Using VASP and PBEsol, we sought the pressure at which the lattice parameter c of InCuO2 (R-3m) comes to 17.2589 Å, with a tolerance of 0.0030 Å. The possible settings are 0, 3, 6 and 9 GPa, and no others.

First result: 17.3066 Å, at 0 GPa. The value so far is too high. Since pressure usually shortens the lattice parameters, the next setting is 3 GPa, which gives 17.2792 Å. From a straight line through the last two runs, the estimate is 5.2 GPa. The run at 6 GPa, nearest to it, gives 17.2584 Å. That matches 17.2589 Å within tolerance, so the search stops here, after three runs.